This search covers 16 crystals of space group P-6. The target elastic constant C33 is 432.44 GPa, within 20.00 GPa. Candidates are calculated one after the other with PET-OMat-S in UPET 0.3.1. For each candidate, earlier calculations provide the volume per atom. These values are listed below.

| candidate | volume per atom (Å³) |
|---|---|
| NbAlC2 | 11.790 |
| HfVN2 | 10.998 |
| Pd6SiGe2 | 15.152 |
| Nb3Co3Si2Ge | 13.842 |
| Ta3V2CrC6 | 10.888 |
| Ba2CuS3 | 35.600 |
| Si3Sn3P8 | 25.565 |
| Ca3Ag3AsP2 | 20.746 |
| HfCrN2 | 10.703 |
| CaMgGeSe3 | 26.278 |
| Ca2CuS3 | 27.545 |
| VW2N3 | 10.460 |
| Ni3Pt3Si2Ge | 13.222 |
| Mn3Co3AsP2 | 11.844 |
| Ba2FeTe3 | 50.265 |
| Sr2CuS3 | 31.219 |

The choice uses a trend seen before in crystals of space group P-6. Crystals of this kind with a larger volume per atom mostly have a lower elastic constant C33.

1. The search starts with CaMgGeSe3. Result: 94.72 GPa.
2. Too low. So the next candidate has a smaller volume per atom. This is VW2N3, at 10.460 Å³. Result: 633.49 GPa.
3. A straight line through the last two results puts the target at a volume per atom of about 16.363 Å³. Closest among those left is Pd6SiGe2 (15.152 Å³), which gives 149.05 GPa.
4. A straight line through the last two results puts the target at a volume per atom of about 12.407 Å³. Of the candidates left, Mn3Co3AsP2 comes nearest with 11.844 Å³, and it gives 264.01 GPa.
5. The last result is too low, so the search moves to a smaller volume per atom. HfCrN2 (10.703 Å³) gives 427.80 GPa.

This is the crystal we were looking for. No further candidate is needed.